The aim is to find the biaxial strain in the (010) plane at which the minimum direct gap of Zn6Cd2SeS7 (Cm) reaches 1.45 eV, within 0.01 eV. Calculations with PBEsol in Quantum ESPRESSO are used to answer this. Runs can be performed at -0.75, 0, +0.75 and +1.5 %, and at no settings in between.

A first calculation at 0 % returns 1.39 eV. The result falls short of the target, and one run is not enough to tell which way to go. At +1.5 %, the second run yields 1.22 eV. A linear estimate from the last two results places the target near -0.53 %, so the next run is at -0.75 %, the closest available setting. It yields 1.45 eV. The result lies within the tolerance, and the search is complete after three runs.